### Searching crystals that contain hafnium for a chosen maximum zone-centre phonon frequency without LO shift

Which of 10 crystals that contain hafnium has a maximum zone-centre phonon frequency without LO shift of 351 cm⁻¹, within 4 cm⁻¹? We calculate the maximum zone-centre phonon frequency without LO shift one candidate at a time with PBE+D3(BJ) in GPAW.

We start from the mean nearest-neighbour distance of the candidates, which earlier calculations provide and the following table shows.

```json
[
  {"candidate": "HfSnS4", "structure": "P2/m", "mean nearest-neighbour distance (Å)": 2.550},
  {"candidate": "Zr2Hf3S10", "structure": "P-3m1", "mean nearest-neighbour distance (Å)": 2.547},
  {"candidate": "HfI4", "structure": "P2/c", "mean nearest-neighbour distance (Å)": 2.768},
  {"candidate": "ZrHf2Se5S", "structure": "P3m1", "mean nearest-neighbour distance (Å)": 2.645},
  {"candidate": "HfPI", "structure": "P3m1", "mean nearest-neighbour distance (Å)": 2.681},
  {"candidate": "HfSeS", "structure": "C2/m", "mean nearest-neighbour distance (Å)": 2.577},
  {"candidate": "ZrHfSe2S2", "structure": "Pm", "mean nearest-neighbour distance (Å)": 2.582},
  {"candidate": "Hf3SeS5", "structure": "P31m", "mean nearest-neighbour distance (Å)": 2.551},
  {"candidate": "HfSe2", "structure": "CdI2 type", "mean nearest-neighbour distance (Å)": 2.669},
  {"candidate": "HfSeS", "structure": "P2_1/m", "mean nearest-neighbour distance (Å)": 2.577}
]
```

Among crystals that contain hafnium, a larger mean nearest-neighbour distance mostly goes with a lower maximum zone-centre phonon frequency without LO shift, according to earlier results. This guides our choice of candidates.

A first calculation for HfSe2 yields 220 cm⁻¹.

Too low, so we turn to a smaller mean nearest-neighbour distance and pick Zr2Hf3S10 (2.547 Å). The result is 350 cm⁻¹.

That matches the target 351 cm⁻¹ within the tolerance, and the search stops at this crystal after two runs.